Using MACE-MPA-0 in MACE, I calculate the Debye temperature of one candidate at a time, looking among 12 crystals that contain silicon for a value of 615.4 K within 20.0 K.

The table below lists the volume per atom of every candidate, taken from earlier calculations.

| candidate | structure | volume per atom (Å³) |
|---|---|---|
| Co2PtRu2Si10 | R3m | 14.521 |
| HfSiGeSnO8 | I-4m2 | 11.421 |
| SiGeSn2O8 | C2/m | 10.645 |
| Si5SnC6 | P31m | 11.424 |
| Cu2SiGeAs2S2 | R3m | 20.051 |
| Zr2SiPb | Pmn2_1 | 21.426 |
| ZrSi3Ge2N8 | Pm | 12.262 |
| CoPtSi2 | P2_1 | 12.651 |
| Ti3Co3Si2Sn | P-62m | 14.195 |
| HfPt7Si8 | Pm | 15.683 |
| ThSiO4 | I4_1/amd | 13.777 |
| AlIr2Si2 | P-3m1 | 15.096 |

Within crystals that contain silicon, earlier results link a larger volume per atom to a lower Debye temperature in most cases. I let this steer the search.

1. Starting with AlIr2Si2, I obtain 359.5 K.
2. Since the value falls short, I move to a smaller volume per atom and choose SiGeSn2O8 (10.645 Å³). The result is 656.3 K.
3. From a straight line through the two latest results, the target lies near a volume per atom of 11.258 Å³. HfSiGeSnO8, with 11.421 Å³, is closest and gives 510.8 K.

The search closes without a hit. Aiming at 615.4 K, I expected the wanted volume per atom to fall between 10.645 Å³ and 11.421 Å³, following the results so far and the search rule. No candidate left untried falls in that range. My closest result was 656.3 K, for SiGeSn2O8.